**Pressure as a control parameter for the lattice parameter b of Ti4Ni4Si3Ge (Pm)**

For Ti4Ni4Si3Ge (Pm), we look for the pressure that gives a lattice parameter b of 3.660 Å, accepting a deviation of 0.004 Å. The runs are done with MACE at the MACE-MPA-0 level. For this question, only the settings 0, 4, 8, 12 and 16 GPa are open to us in the runs.

At 12 GPa, the first calculation gives 3.621 Å. Known from physics: pressure usually shortens the lattice parameters. With the current value too low, the search moves to 8 GPa and obtains 3.640 Å. From a linear estimate through the two most recent runs, the target should lie at about 3.8 GPa. The next run is at 4 GPa, the nearest available setting, and gives 3.659 Å. The result is within the tolerance, which completes the search. In total we made three runs.

The table that follows records each run in turn, in the order of execution.

```
pressure (GPa)  b (Å)
12              3.621
8               3.640
4               3.659
```